Among 11 crystals with the Heusler structure, we looked for one with a lattice parameter a of 5.6950 Å, allowing 0.0400 Å, and evaluated the candidates one by one with PBEsol in VASP 6.6.1. Below, each candidate is shown with its known mean atomic mass.

```
candidate  mean atomic mass (u)
CoRu2Sn                    94.9
Au2PdSn                   154.8
TiMnCo2                    55.2
TiCo2Sn                    71.1
LiRuPb2                   130.6
Co2ReSi                    83.0
AlNi2Mo                    60.1
CrFe2Si                    47.9
AlFe2W                     80.6
YScCu2                     65.2
LiAg2Ge                    73.8
```

The choice is guided by earlier results for crystals with the Heusler structure, in which a higher mean atomic mass mostly came with a larger lattice parameter a.

A first calculation for Au2PdSn yields a lattice parameter a of 6.5429 Å. Too high, so a lower mean atomic mass was needed next. Co2ReSi, with a mean atomic mass of 83.0 u, yields 5.7178 Å. This is within the tolerance, so the crystal sought has been found after two runs.